Selecting from crystals of space group R3m by effective electron mass

The task is to find, among 8 crystals of space group R3m, a crystal whose effective electron mass is 0.351 mₑ, within 0.010 mₑ. Each candidate is calculated in turn with AM05 as implemented in Quantum ESPRESSO. The crystal structures had been relaxed with PBEsol before these calculations. For each candidate, the band gap from earlier calculations is given in the table below.

```json
[
  {"candidate": "MgCd4Te5", "band gap (eV)": 0.94},
  {"candidate": "AlGa4P5", "band gap (eV)": 1.50},
  {"candidate": "Cd5Te4Se", "band gap (eV)": 0.41},
  {"candidate": "Zn5Te4Se", "band gap (eV)": 0.73},
  {"candidate": "AlInAsP", "band gap (eV)": 0.76},
  {"candidate": "ZnCd4Te5", "band gap (eV)": 0.70},
  {"candidate": "BeCd4Te5", "band gap (eV)": 0.96},
  {"candidate": "ScZnAlO4", "band gap (eV)": 3.22}
]
```

Earlier results for crystals of space group R3m show that those with a larger band gap mostly have a larger effective electron mass. This tendency guides the choice among the candidates. The search begins with ZnCd4Te5. Its effective electron mass is 0.067 mₑ. The value falls short of the target, so we turn to a larger band gap and calculate ScZnAlO4 (3.22 eV), which yields 0.402 mₑ. Since the result is too high, the next candidate should have a smaller band gap. We choose BeCd4Te5, with 0.96 eV, and obtain 0.089 mₑ. With the result below the target, we continue with AlGa4P5, whose band gap is larger at 1.50 eV. It gives 0.346 mₑ. With this result, the crystal sought has been found, after four runs in total.